We search 10 crystals that contain cadmium for a band gap of 3.7 eV, within 0.1 eV, calculating one candidate at a time with r2SCAN+D4 in the unnamed code. Before these calculations, all structures had been relaxed with PBE.

For all candidates, the mean atomic mass is known in advance:

\begin{tabular}{lrr}
\hline
candidate & structure & mean atomic mass (u) \\
\hline
Zn2CdO3 & Cmc2\_1 & 48.53 \\
Mg2ZnCdTe4 & Cm & 92.10 \\
Mg2ZnCd4HgTe8 & Imm2 & 111.56 \\
Zn3CdSe2S2 & P3m1 & 66.33 \\
MgZnCd2Te4 & Amm2 & 103.11 \\
MgCd2HgTe4 & Amm2 & 120.01 \\
Mg2ZnCdSe4 & Cm & 67.79 \\
CdSO4 & Pmn2\_1 & 34.74 \\
Mg2ZnCdS4 & Cm & 44.33 \\
CdHgTeS & P3m1 & 118.16 \\
\hline
\end{tabular}

Since earlier results for crystals that contain cadmium mostly pair a higher mean atomic mass with a smaller band gap, the candidates are chosen accordingly.

1. For the first candidate, MgCd2HgTe4, the band gap comes out as 0.7 eV.
2. Being below the target, this calls for a lower mean atomic mass. CdSO4, at 34.74 u, gives 3.7 eV.

This result lies within the tolerance, so this crystal is the one looked for.